The share of Al replaced by Ga is sought at which Al3InO6 (R3) has a volume per atom of 9.733 Å³, to within 0.050 Å³. The volume per atom is calculated with MACE-MPA-0 using MACE 0.3.16. Runs can be performed at 0, 33.3, 66.7 and 100 %, and at no other setting.

The search starts at 100 %, with a result of 10.732 Å³. The first run used the extreme setting at one end of the available range, and its value was already too high. Only settings on one side of it could therefore bring the value down, and the next run used 66.7 %, which gave 10.403 Å³. The result approached the target without reaching it. The next run, at 0 %, continues in that direction and gives 9.701 Å³. The deviation from the target is within the tolerance. The search therefore ends. An interpolation between runs places exactly 9.733 Å³ at about 3.0 %.